The aim is to find the share of Zn replaced by Mg at which the transverse speed of sound of Zn3CdO4 (Amm2) reaches 2.739 km/s, within 0.070 km/s. This is determined by a series of MACE-MPA-0 calculations in MACE. Within this study, a crystal can be evaluated at 0, 33.3, 66.7 and 100 % only.

A first calculation is made at 0 % and returns 2.216 km/s. The first run lay at the limit of the available settings, and its value is too low. Of the settings left, 66.7 % is taken next. The result is 2.529 km/s. The last step moved in the right direction but not far enough. The next run is therefore made further on, at 100 %, and gives 2.884 km/s. The search ends without a setting that satisfies the tolerance. Between the neighbouring settings 66.7 % and 100 % the result passes the target of 2.739 km/s, but neither is close enough. The best available is 100 %, at 2.884 km/s. Linear interpolation places the target at about 86 %.